At what pressure does the lattice parameter c of ZnSe2C2 (Pc) reach 6.701 Å, to within 0.007 Å? Calculations with LDA in CP2K answer the question. The choice is limited, as the calculations can be carried out only at 0, 2, 4, 6 and 8 GPa.

We begin at 0 GPa, which yields 6.853 Å. So far the value is too high. Since pressure usually shortens the lattice parameters, the next setting to try is 2 GPa, which gives 6.803 Å. A linear estimate from the last two runs points to roughly 6.1 GPa, so the next run is at 6 GPa, the nearest available, giving 6.723 Å. On a straight line through the last two points, the target falls at about 7.1 GPa. The closest setting we can use is 8 GPa, and it yields 6.686 Å. No setting meets the target of 6.701 Å. It lies between the values for the adjacent settings 6 GPa and 8 GPa, and both fall outside the tolerance. 8 GPa comes closest, with 6.686 Å. A simple linear interpolation puts the crossing point at around 7.2 GPa.